The aim was to find which of 15 crystals that contain lead has a formation energy of -2.223 eV/atom, within 0.100 eV/atom. Candidates were calculated one after another using PBEsol in Quantum ESPRESSO. The following table lists the mean atomic mass, which is known for every candidate.

| candidate | structure | mean atomic mass (u) |
|---|---|---|
| Si2Pb9C5 | Pm | 124 |
| SrZrHfPbO6 | F-43m | 66 |
| Zr2ZnPbO6 | P4/mmm | 55 |
| Tl4PbI6 | Pbam | 162 |
| BaSrPbF6 | P3m1 | 61 |
| LiInPb2O6 | P-31m | 63 |
| La2MgPb | P6_3/mmc | 127 |
| HfTiPb2O6 | Fm-3m | 74 |
| RbPbBr3 | cubic perovskite | 106 |
| SiGePbC | P3m1 | 80 |
| Ge7Pb | P3m1 | 89 |
| RhPb2 | I4/mcm | 172 |
| Na2MgPb | P6_3/mmc | 69 |
| Mn2Cu2PbAs | P4mm | 87 |
| PbSeO3 | P2_1/m | 67 |

The search is guided by a trend seen in earlier results for crystals that contain lead. In these, a higher mean atomic mass is mostly accompanied by a higher formation energy.

The first calculation, for La2MgPb, gave -0.222 eV/atom.

The last result exceeded the target. We therefore moved to a lower mean atomic mass and calculated Na2MgPb (69 u), obtaining -0.155 eV/atom.

The value for Na2MgPb moved away from the target, which the rule of thumb did not predict. Other factors besides the mean atomic mass are involved. Since the value was above the target, we chose a crystal with a lower mean atomic mass. The choice was Zr2ZnPbO6, at 55 u, which gave -2.212 eV/atom.

It is therefore the crystal that was looked for. The search required three runs.